Search over biaxial strain in the (0001) plane for MnTe (NiAs type), target volume per atom 20.877 Å³ within 0.020 Å³, using PBEsol in GPAW. Choice of setting is restricted to -1.5, -1, -0.5 and 0 %.

Beginning at 0 %: 21.145 Å³. Stretching a crystal usually gives it more volume. With the value too high, this points to −0.5 %, which gives 21.016 Å³. By a linear estimate the target lies at about −1.04 %. Next run at −1 %, the nearest setting: 20.882 Å³. This is within tolerance, and the search ends after three runs.